Finding the right band gap among crystals of space group I-42m

Which of 9 crystals of space group I-42m had a band gap of 1.07 eV, within 0.10 eV? The band gap was calculated for one candidate at a time with r2SCAN in the unnamed code.

The table below shows the formation energy for every candidate, taken from earlier calculations.

```
candidate    formation energy (eV/atom)
Na4ZnHg3As4                     -0.3152
Al2CuAgTe4                      -0.4104
Ag2HgSiTe4                      -0.1359
Si3Ge4Sn                         0.0411
Ga2InCuTe4                      -0.1925
Mg2AlAgS4                       -1.3063
Y2ScInF12                       -3.9331
In4SbAsP2                       -0.3162
MgAg2SnS4                       -0.6737
```

Earlier results for crystals of space group I-42m showed that those with a higher formation energy mostly had a smaller band gap, and this guided the choice. First came Ag2HgSiTe4, and its band gap turned out to be 0.21 eV. That was too low, so the next candidate had a lower formation energy: MgAg2SnS4, with -0.6737 eV/atom. It gave 0.97 eV. MgAg2SnS4 gave 0.97 eV, close enough to 1.07 eV. In all, two runs were needed.